The aim is to find the thickness of a film with (001) faces at which LaYO3 (C2/m) has an electron affinity of 1.126 eV within 0.005 eV, using HSE06 calculations in the unnamed code. Before the property calculations, each structure was relaxed with LDA. Runs are available only at 5.7, 11.4, 17.2 and 22.9 Å.

We begin at 5.7 Å and obtain 1.216 eV.

The first result, obtained at the outermost setting, exceeds the target. All remaining settings therefore lie in one direction, and the next run, with 17.2 Å, gives 1.109 eV.

The target lies between the results at 5.7 Å and 17.2 Å, so the next run is at 11.4 Å, which gives 1.125 eV.

The value falls inside the tolerance, and the search ends here.